# The defect formation energy of point defects in crystals that contain antimony and a search for a set value

Which of 12 point defects in crystals that contain antimony has a defect formation energy of 3.6 eV, within 0.1 eV? We calculate the defect formation energy for one candidate at a time, using PET-OMat-S+D3(BJ) in UPET.

Earlier calculations give the outward shift of the neighbours for each candidate. They are listed in the table below.

| candidate | crystal structure | defect | mean outward shift of neighbours (Å) |
|---|---|---|---|
| GaSb | zinc blende | Sb vacancy, cell of 31 atoms | -0.57 |
| NaSbTe2 | R-3m | Te vacancy, cell of 27 atoms | -0.12 |
| Bi5SbTe6 | P3m1 | Te vacancy (site 3 of 6), cell of 35 atoms | -0.20 |
| LiSbBr4 | R-3m | Sb-on-Li antisite, cell of 24 atoms | 0.04 |
| BiSb3Te6 | – | Te vacancy (site 1 of 6), sheet, cell of 19 atoms | -0.09 |
| BiSbTe3 | R3m | Te vacancy (next to 3 Sb), cell of 34 atoms | 0.00 |
| AlInSbP | R3m | In vacancy, cell of 27 atoms | -0.32 |
| Bi3SbTe6 | R3m | Te vacancy (site 5 of 6), cell of 29 atoms | -0.07 |
| BiSbTe2 | P3m1 | Te vacancy (site 1 of 6), cell of 35 atoms | -0.08 |
| Sb6Te8Se | Cm | Te vacancy (site 5 of 8), cell of 29 atoms | -0.10 |
| In2SbP | P3m1 | Sb-on-P antisite, cell of 36 atoms | 0.20 |
| BiSbTe2Se | P1 | Se vacancy (next to 2 Bi and 1 Sb), cell of 29 atoms | -0.08 |

Earlier results for point defects in crystals that contain antimony show a trend. Those with a larger outward shift of the neighbours mostly have a lower defect formation energy. I used this to choose the next candidate. Our first candidate is the Te vacancy in BiSbTe3, with a calculated defect formation energy of 1.5 eV. That value is too low. We move to a smaller outward shift of the neighbours and take the In vacancy in AlInSbP, whose outward shift of the neighbours is -0.32 Å. The result is 3.6 eV. This is within the tolerance of the target. So this is the crystal we were looking for.